Calculations with GPAW, using PBE+D3(BJ), are employed to determine the biaxial strain in the (0001) plane at which the mean nearest-neighbour distance of GaIn3Se3S (P3m1) equals 2.555 Å to within 0.002 Å. Calculations are, however, available only at -4.5, -3, -1.5 and 0 %, so the answer must be drawn from these settings alone.

At 0 %, the calculation yields 2.581 Å.
It is known that stretching a crystal usually moves its atoms apart. As the result obtained so far is too high, the search moves accordingly to -3 %, where the value is 2.555 Å.
The result lies within the tolerance, so no further runs are needed.